**Which of the crystals that contain cadmium has the required Young's modulus**

We seek, among 8 crystals that contain cadmium, a crystal whose Young's modulus is 56.69 GPa to within 2.00 GPa. Each candidate is calculated in turn using MACE-MPA-0 in MACE 0.3.16. From earlier calculations, the candidates have the following mean nearest-neighbour distance:

```
candidate     structure  mean nearest-neighbour distance (Å)
Mg6ZnCdSe8         C2/m                                 2.74
CdTe        zinc blende                                 2.88
MgCdO2             P3m1                                 2.05
CaTiCd4Sb4         P2/m                                 2.94
V2Cd2O7            C2/m                                 1.84
CaZn2CdO4          Amm2                                 2.06
Cd4HgS5             R3m                                 2.57
Cd3TeSeS           Imm2                                 2.68
```

Among crystals that contain cadmium, a larger mean nearest-neighbour distance mostly goes with a lower Young's modulus, according to earlier results. The search uses this rule.

A first calculation, for V2Cd2O7, yields a Young's modulus of 72.16 GPa.

This result is too high. A crystal with a larger mean nearest-neighbour distance is tried next. That is MgCdO2, with a mean nearest-neighbour distance of 2.05 Å. It gives 81.80 GPa.

The result for MgCdO2 moved away from the target, against the rule of thumb. The mean nearest-neighbour distance is therefore not the only factor. The search continues. Since the value is too high, Cd4HgS5 is tried next because of its larger mean nearest-neighbour distance of 2.57 Å. Its result is 39.51 GPa.

The result falls short of the target. We therefore choose CaZn2CdO4, whose mean nearest-neighbour distance is smaller (2.06 Å), and obtain 57.02 GPa.

Since this agrees with the target 56.69 GPa, the crystal sought has been found.